The question here is at which pressure the minimum direct gap of Ca5Se4O (I4/mmm) reaches 1.900 eV, within 0.010 eV. We answer it with optB88-vdW calculations in SIESTA. The available settings are limited to 0, 2, 4 and 8 GPa.

Our first try is at 0 GPa, which gives 1.947 eV. The value from the first run, made at one end of the range of settings, is too high. The remaining candidates all lie on one side of it. Taking 2 GPa next, we get 1.903 eV. The search is complete after two runs. The setting 2 GPa gives 1.903 eV, which meets the target of 1.900 eV.